# Tuning the minimum direct gap of TaNb2VO10 (Pm) by pressure

For TaNb2VO10 (Pm), the minimum direct gap depends on the pressure. This search finds the pressure that gives a minimum direct gap of 1.89 eV, within 0.01 eV. The calculations are done with PBEsol in VASP. Calculations are restricted to the settings 0, 4, 8 and 12 GPa.

The starting setting is 4 GPa. The calculated value there is 1.85 eV. This value is too low. A single run does not show which direction raises it. A second run is therefore made at 8 GPa. It gives 1.89 eV. This meets the tolerance. The workflow ends the search.